The transverse strain of Al3AsPN (P3m1) as a function of strain along [0001] under uniaxial stress: work so far

The question for Al3AsPN (P3m1) is at which strain along [0001] under uniaxial stress its transverse strain reaches -0.65 %, within 0.07 %. We answer it with LDA calculations in GPAW 26.7.0. The calculations can be done at -2.4, -1.2, +1.2 and +2.4 % and at no other settings.

A first run at +1.2 % yields -0.34 %.

Our current value was too high. Physics helps here: a crystal that is stretched in one direction usually shrinks across it. That fixes the side of the next setting, +2.4 %, and the run there gave -0.68 %. This is within the tolerance. The search ends at +2.4 %, with -0.68 %, after two runs in total.